This search uses PBEsol in GPAW to find out at which pressure the minimum optical phonon frequency of In2Pt (antifluorite) comes to 148.7 cm⁻¹, within 0.5 cm⁻¹. The available settings are limited to 0, 1, 2, 3 and 4 GPa.

First up is 0 GPa, giving 139.2 cm⁻¹.

Run one used an extreme setting, and its value was too low. That leaves settings on one side only, and 2 GPa comes next, giving 144.3 cm⁻¹.

A linear estimate from the last two runs points to about 3.7 GPa. The closest setting we can use is 4 GPa, and it gives 149.0 cm⁻¹.

This is close enough to 148.7 cm⁻¹, and the search ends.